Target density of states near the Fermi level for ZrFe6Ge6 (P6/mmm): search over share of Ge replaced by Si

For ZrFe6Ge6 (P6/mmm), the share of Ge replaced by Si giving a density of states near the Fermi level of 0.896 states/eV per atom within 0.008 states/eV per atom is located by calculations with PBEsol in GPAW 26.7.0. Runs can be performed at 0, 16.7, 50, 83.3 and 100 %, and at no other setting.

The search starts at 83.3 %, with a result of 0.877 states/eV per atom. The value is too low. One run does not indicate the direction, so a second run follows at 50 %, giving 0.916 states/eV per atom. The search ends without a match. The settings 50 % and 83.3 % are adjacent, and their results bracket the target of 0.896 states/eV per atom, yet both fall outside the tolerance. The closest result, 0.877 states/eV per atom, belongs to 83.3 %. A straight line between the two results meets the target at approximately 67 %.